## A search over thickness of a film with (110) faces for the wanted work function of Hf2TaNbC4 (P4/mmm)

Take Hf2TaNbC4 (P4/mmm). We change its thickness of a film with (110) faces until the work function is 3.247 eV, within 0.010 eV. The calculations are PBE, done in GPAW. The catch is that runs exist for 4.6, 6.8, 9.1 and 11.4 Å and for nothing in between.

The search begins at 11.4 Å, which gives 3.473 eV. With the extreme setting yielding an excessive value in the first run, the remaining candidates all lie on a single side. The subsequent calculation at 9.1 Å returns 3.467 eV.

Still short of the target, though moving the right way. At 4.6 Å we get 3.252 eV. This meets the target 3.247 eV within the tolerance. No more runs are needed.